Identifying a crystal with a prescribed transverse speed of sound among crystals that contain cadmium

Among 16 crystals that contain cadmium, one with a transverse speed of sound of 2.43 km/s within 0.04 km/s is sought. Candidates are calculated one after the other with Stillinger-Weber using LAMMPS 22 Jul 2025.

The following table lists the mean nearest-neighbour distance of the candidates, taken from earlier calculations.

<table>
<tr><th>candidate</th><th>structure</th><th>mean nearest-neighbour distance (Å)</th></tr>
<tr><td>ZnCd2Te3</td><td>P3m1</td><td>2.7157</td></tr>
<tr><td>ZnCd4S5</td><td>Cm</td><td>2.4549</td></tr>
<tr><td>Zn2CdHgS4</td><td>P3m1</td><td>2.3867</td></tr>
<tr><td>ZnCd4Se3S2</td><td>Cm</td><td>2.5013</td></tr>
<tr><td>Cd6Se5S</td><td>R3</td><td>2.5822</td></tr>
<tr><td>Cd8Te6SeS</td><td>F-43m</td><td>2.6812</td></tr>
<tr><td>Cd3Hg2Te5</td><td>R3m</td><td>2.8009</td></tr>
<tr><td>Zn3CdTe3Se</td><td>Pmm2</td><td>2.5747</td></tr>
<tr><td>ZnCdHgS3</td><td>Cm</td><td>2.4105</td></tr>
<tr><td>CdHg2Se3</td><td>Cmc2_1</td><td>2.6249</td></tr>
<tr><td>ZnCd4HgS6</td><td>Pm</td><td>2.4651</td></tr>
<tr><td>Cd3Te2Se</td><td>Imm2</td><td>2.6883</td></tr>
<tr><td>Zn3CdS4</td><td>P-43m</td><td>2.3765</td></tr>
<tr><td>Zn2Cd3Te5</td><td>R3m</td><td>2.7088</td></tr>
<tr><td>Cd5HgSe3S3</td><td>P3m1</td><td>2.5589</td></tr>
<tr><td>Cd5Te2SeS2</td><td>R3m</td><td>2.6126</td></tr>
</table>

For crystals that contain cadmium, previous results suggest that the mean nearest-neighbour distance and the transverse speed of sound tend to move in opposite directions: those with a larger mean nearest-neighbour distance mostly have a lower transverse speed of sound. This serves as a guide in the present search.

1. Starting with Zn2Cd3Te5, the calculated transverse speed of sound is 1.87 km/s.
2. To raise the result, a candidate with a smaller mean nearest-neighbour distance is selected, namely ZnCd4Se3S2 (2.5013 Å). It yields 2.56 km/s.
3. A linear estimate from the last two results puts the target near a mean nearest-neighbour distance of 2.5404 Å. The closest remaining candidate is Cd5HgSe3S3 (2.5589 Å), which yields 2.40 km/s.

With this result, the crystal sought has been found, the target of 2.43 km/s having been met after three runs.